# Looking through crystals of space group P4/mmm for a target density of states at the Fermi level

I looked for a crystal with a density of states at the Fermi level of 0.236 states/eV per atom, within 0.020 states/eV per atom, among 12 crystals of space group P4/mmm, working through them one at a time with PBE in CP2K. The geometries come from an earlier relaxation with PBEsol, not from these calculations.

The mean atomic mass, which did not need calculating, is given for each candidate in the table below.

| candidate | mean atomic mass (u) |
|---|---|
| Ti2CN | 30 |
| VPb2BiO6 | 77 |
| SrZr3O6 | 46 |
| SrHf3O6 | 72 |
| TaPb2BiO6 | 90 |
| HfNbPb2O6 | 78 |
| Pb2BiPO6 | 75 |
| La2TiAlS6 | 55 |
| La2ScTiO6 | 47 |
| VPb2AsO6 | 64 |
| La2TiGaO6 | 49 |
| NbPb2BiO6 | 81 |

For crystals of space group P4/mmm, earlier results show the mean atomic mass and density of states at the Fermi level mostly move in opposite directions: where the mean atomic mass is higher, the density of states at the Fermi level is mostly lower. That guided the choice.

To begin with I took NbPb2BiO6, which gave 0.188 states/eV per atom.

This was too low, which called for a lower mean atomic mass. I chose Pb2BiPO6 at 75 u, and the result was 0.149 states/eV per atom.

Against expectation, the value for Pb2BiPO6 drifted away from the target, a sign that the mean atomic mass is not all that matters. I went on searching. Since the result was below the target, I moved to VPb2AsO6, with a lower mean atomic mass of 64 u, and got 0.224 states/eV per atom.

That makes this crystal the one being looked for, and the search stops here.